### Pressure needed for a chosen volume per atom in LaFeO3 (cubic perovskite)

At which pressure does the volume per atom of LaFeO3 (cubic perovskite) reach 10.779 Å³, within 0.030 Å³? Calculations with PBEsol in VASP 6.6.1 are used to find out. For this, the options are 0, 1.5, 3 and 6 GPa, with nothing outside that list.

We start at 3 GPa, which gives 10.870 Å³.

The value so far is too high. Since pressure lowers the volume per atom, the next run uses 6 GPa, which gives 10.718 Å³. Between 3 GPa and 6 GPa, two adjacent settings, the result passes 10.779 Å³, yet neither one lands within tolerance. The nearest is 6 GPa, giving 10.718 Å³. A linear estimate places the crossing near 4.8 GPa.